Among 14 crystals that contain lutetium, we calculate the elastic constant C12 of one candidate at a time with MACE-MPA-0 in MACE 0.3.16, looking for one within 5.00 GPa of 150.61 GPa.

From previous calculations, the candidates have these values of mean nearest-neighbour distance:

```
candidate          mean nearest-neighbour distance (Å)
LuScS3 (R-3c)                                     2.48
LuScO3 (P3m1)                                     2.16
LuAl5 (P6/mmm)                                    2.78
LuPdGe (P6_3mc)                                   2.69
LuYO3 (P3m1)                                      2.25
Lu2HgS4 (spinel)                                  2.64
Lu3GaN4 (Pm-3m)                                   2.33
LuSc2AlO6 (P-6m2)                                 2.02
Lu3Sb2S (P-3m1)                                   2.90
CaLu2CrO6 (R-3)                                   2.03
LuScAl2O6 (P-3m1)                                 1.93
LaLuBiSb (R3m)                                    3.14
La5LuO9 (R3)                                      2.35
LaLuBiAs (R3m)                                    3.02
```

Among crystals that contain lutetium, a larger mean nearest-neighbour distance has mostly gone together with a lower elastic constant C12 in earlier results. That helps decide which candidate to try.

First up is La5LuO9, and its elastic constant C12 is 114.08 GPa.

The value lies below the target. A crystal with a smaller mean nearest-neighbour distance should help, so LuYO3 (2.25 Å) is next, giving 148.30 GPa.

This crystal fits the target of 150.61 GPa, and the search ends here.